Matching a wanted minimum direct gap within crystals that contain zinc

The 8 crystals that contain zinc are searched for a minimum direct gap of 3.5 eV, within 0.1 eV, by calculating one candidate at a time with PBE in the unnamed plane-wave code. Earlier calculations give the following values of shortest interatomic distance for the candidates:

| candidate | structure | shortest distance (Å) |
|---|---|---|
| ZnSiP2 | chalcopyrite | 2.272 |
| ZnS | wurtzite | 2.357 |
| ZnS | zinc blende | 2.357 |
| ZnSe | zinc blende | 2.482 |
| ZnF2 | rutile | 2.067 |
| KZnF3 | cubic perovskite | 2.064 |
| ZnTe | zinc blende | 2.676 |
| AlZnInO4 | R3m | 1.895 |

Among crystals that contain zinc, those with a larger shortest interatomic distance have mostly had a smaller minimum direct gap in earlier results, and the choice of candidates follows this.

ZnSe comes first and gives 1.1 eV. Too low, hence a smaller shortest interatomic distance. KZnF3, at 2.064 Å, gives 5.2 eV. By a straight line through the last two results, the target lies at a shortest interatomic distance of about 2.237 Å. ZnSiP2 (2.272 Å) is nearest and yields 1.4 eV. A straight line through the last two results puts the target at a shortest interatomic distance of about 2.157 Å. Of those left, ZnF2 comes nearest (2.067 Å) and gives 3.5 eV. This crystal meets the target 3.5 eV within the tolerance and ends the search after four runs.